In this exercise we ask at which biaxial strain in the (001) plane the mean nearest-neighbour distance of ZrCu (Cm) reaches 2.6110 Å, within 0.0003 Å. We answer it with PBEsol calculations in GPAW 26.7.0. For this exercise, a calculation can be done at -1, -0.5, 0, +0.5 and +1 %, but not in between or beyond these values.

The first run, at 0 %, gives 2.6151 Å. With the result too high, we use a piece of physics: stretching a crystal usually moves its atoms apart. That puts the next setting at -0.5 %, and the calculation gives 2.6112 Å. We are within the tolerance now, and the search stops.